## Finding the share of Se replaced by S that gives Li2Se (antifluorite) a chosen mean nearest-neighbour distance

The mean nearest-neighbour distance of Li2Se (antifluorite) should come to 2.5137 Å, within 0.0060 Å. The question is which share of Se replaced by S achieves this. Runs with PBEsol in VASP are used to find out. The search is limited to 0, 25, 50, 75 and 100 %. Runs cannot be made at any other setting.

A first calculation at 0 % gives 2.5753 Å. No setting lies past the one used first. That first value was too high. The search can therefore move in one direction only. It moves to 25 %, which gives 2.5131 Å. That is close enough to 2.5137 Å. No further runs are needed. By interpolation, the setting for exactly 2.5137 Å is about 24.8 %.